**The bulk modulus of crystals of space group P-6m2 and the choice of a candidate**

One at a time, candidates from 14 crystals of space group P-6m2 are calculated with PBEsol in the unnamed code until one shows a bulk modulus of 288.54 GPa, within 9.00 GPa.

Earlier calculations give the volume per atom of each candidate, as listed below.

| candidate | volume per atom (Å³) |
|---|---|
| ScAlIn2O6 | 11.8 |
| V3MoN4 | 8.7 |
| ZrMo3N4 | 10.3 |
| TaNb5N6 | 10.4 |
| Ta2NbCN2 | 10.8 |
| Au2PdPt | 15.9 |
| Nb2Mo3N5 | 10.2 |
| CrMo3N4 | 9.3 |
| SrMgGe | 27.5 |
| NbRuGe | 15.1 |
| Zr4AlSiN2 | 15.6 |
| Zr2HfTaN4 | 11.3 |
| TiV2CN2 | 9.0 |
| W3Mo2C5 | 10.2 |

The choice of candidates rests on earlier results for crystals of space group P-6m2: in these, a larger volume per atom usually comes with a lower bulk modulus. For CrMo3N4, the first candidate, the calculated bulk modulus is 378.24 GPa. Since the value is too high, NbRuGe is chosen next for its larger volume per atom of 15.1 Å³. It yields 227.77 GPa. By a linear estimate, a volume per atom of about 12.8 Å³ should meet the target. Among the remaining crystals, ScAlIn2O6 lies nearest with 11.8 Å³. Its result is 178.72 GPa. The result for ScAlIn2O6 moved away from the target, against the rule of thumb, so the volume per atom is not all that counts. The search goes on. Since the value is too low, Nb2Mo3N5 is chosen next for its smaller volume per atom of 10.2 Å³. It yields 360.70 GPa. The last two results, joined by a straight line, point to a volume per atom of about 10.8 Å³. The next candidate is Ta2NbCN2, whose volume per atom of 10.8 Å³ comes closest, and it gives 333.92 GPa. To bring the value down, a crystal with a larger volume per atom is needed. Zr2HfTaN4, with 11.3 Å³, gives 289.85 GPa. With this result the search is complete after six runs, and this crystal is the one sought.